Screening of crystals of space group F-43m that contain oxygen for a wanted minimum direct gap

A minimum direct gap of 2.26 eV, to within 0.10 eV, is the aim of a search among 12 crystals of space group F-43m that contain oxygen. Candidates are calculated one at a time with LDA in GPAW. Prior to these calculations, the structures had been relaxed with r2SCAN. For every candidate, the mean atomic mass is already available, as listed below.

| candidate | mean atomic mass (u) |
|---|---|
| ZnIn4CdO8 | 54.65 |
| KBaHfNbO6 | 54.38 |
| NaCaHfNbO6 | 43.05 |
| TiSiO4 | 23.32 |
| KBaTiNbO6 | 41.32 |
| KBaNbSnO6 | 48.40 |
| CsClO4 | 38.73 |
| NaSrHfNbO6 | 47.80 |
| ZnSO4 | 26.91 |
| SiGeO4 | 27.45 |
| ZnAl4CdO8 | 29.55 |
| KBaZrNbO6 | 45.66 |

Among crystals of space group F-43m that contain oxygen, a smaller minimum direct gap is mostly seen where the mean atomic mass is higher, according to earlier results. This guides the selection. ZnSO4 is calculated first and yields 4.46 eV. As the value is too high, KBaZrNbO6 is calculated next, its mean atomic mass being higher at 45.66 u. The result is 2.23 eV. For KBaZrNbO6, the result of 2.23 eV meets the target of 2.26 eV. The search required two runs.